**Screening crystals that contain oxygen for a given maximum zone-centre phonon frequency without LO shift**

Target: a maximum zone-centre phonon frequency without LO shift of 740.4 cm⁻¹, within 10.0 cm⁻¹. Candidates: 9 crystals that contain oxygen. Method: PBEsol in the unnamed code, one candidate per run.

From earlier calculations, the mean nearest-neighbour distance is known for each candidate. The values are:

| candidate | mean nearest-neighbour distance (Å) |
|---|---|
| YAlO3 (cubic perovskite) | 1.990 |
| ScAlIn2O6 (P-6m2) | 2.001 |
| SrLiO2 (P4/mmm) | 2.107 |
| BaPd4O8 (R-3m) | 2.089 |
| K3As5O9 (P31m) | 1.904 |
| YGaIn2O6 (P-6m2) | 2.078 |
| NbO2 (I4_1/a) | 1.950 |
| MnSnO3 (R3c) | 2.060 |
| YGaCO (P6_3mc) | 2.052 |

Previous results on crystals that contain oxygen indicate that the maximum zone-centre phonon frequency without LO shift is mostly lower when the mean nearest-neighbour distance is larger. This trend directs the search.

The first candidate is YGaIn2O6. Its maximum zone-centre phonon frequency without LO shift comes out as 679.4 cm⁻¹. Below target, so the next candidate is YGaCO, with a smaller mean nearest-neighbour distance of 2.052 Å. It gives 643.0 cm⁻¹. With YGaCO, the value moved away from the target instead of toward it. The mean nearest-neighbour distance is only a rough guide. The search proceeds. Since the value is below the target, the search moves to a smaller mean nearest-neighbour distance. YAlO3, at 1.990 Å, yields 789.1 cm⁻¹. Linear estimate from the last two results: a mean nearest-neighbour distance of about 2.011 Å. The closest remaining candidate is ScAlIn2O6, at 2.001 Å. Result: 731.9 cm⁻¹. The search ends with this crystal.